We want the biaxial strain in the (001) plane that brings the in-plane stress of NbSiAs (P4/nmm) to -7.9 GPa, give or take 0.7 GPa. Calculations with PBEsol, run in the unnamed code, are used to find it. We can run at -2, -1, +1 and +2 % and at no other settings.

Starting at +1 %, the result is 3.4 GPa. -1 % was chosen next because more stretching needs more tensile stress and the last value was too high. It comes out at -3.8 GPa. On a straight line through the last two results, the target would lie at about -2.1 %. The nearest setting to hand is -2 %. It gives -7.9 GPa. This meets the target of -7.9 GPa to within the tolerance, and the search ends.